## Matching a set lattice parameter a for Zn2CdSe2S (P3m1) by varying the pressure

The aim is to find the pressure at which the lattice parameter a of Zn2CdSe2S (P3m1) reaches 4.0424 Å, to within 0.0020 Å. This is determined from calculations with Stillinger-Weber in LAMMPS 22 Jul 2025. The settings open to calculation are limited to 0, 0.5, 1 and 1.5 GPa.

The first run, at 0 GPa, gives 4.0531 Å. At this stage the result is too high. It is known that pressure usually shortens the lattice parameters, so the search moved to 1 GPa, which gave 4.0330 Å.

On a linear estimate from the two latest runs, the target lies near 0.53 GPa. The nearest setting is 0.5 GPa, giving 4.0431 Å. This lies within the tolerance, so the search ends here.